A wanted strain normal to the plane for Ta3WC4 (C2/m): finding the right biaxial strain in the (001) plane

In this example, the biaxial strain in the (001) plane is sought at which the strain normal to the plane of Ta3WC4 (C2/m) reaches -2.29 %, within 0.30 %. The question is answered by calculations with PET-OMAD-S in UPET. The choice of settings is limited, since a run can be set up only at -3, -1.5, +1.5 and +3 %.

At -1.5 %, the first run gives 1.30 %. The result obtained so far is too high. This can be corrected by using the fact that a crystal that is stretched in a plane usually gets thinner across it. On that basis +3 % is chosen, giving -2.46 %. The target is therefore met within the tolerance, and the search ends here after two runs. For exactly -2.29 %, a setting of about +2.80 % would be needed, if the runs are interpolated.